**Tuning the density of Sr2ZrTiO6 (I4/m) through the biaxial strain in the (100) plane**

Question: at which biaxial strain in the (100) plane does the density of Sr2ZrTiO6 (I4/m) reach 5.235 g/cm³, within 0.008 g/cm³? Calculations with PET-MAD-S 1.6 in UPET answer it. Settings are limited to -0.75, 0, +0.75 and +1.5 %.

Starting at -0.75 % gives 5.340 g/cm³. Stretching a crystal usually lowers its density. With the current value too high, the next setting is 0 %, which yields 5.289 g/cm³. The linear estimate from the last two runs is about +0.79 %, so the next run is at +0.75 %, the nearest setting: 5.238 g/cm³. The result is within tolerance, which ends the search after three runs.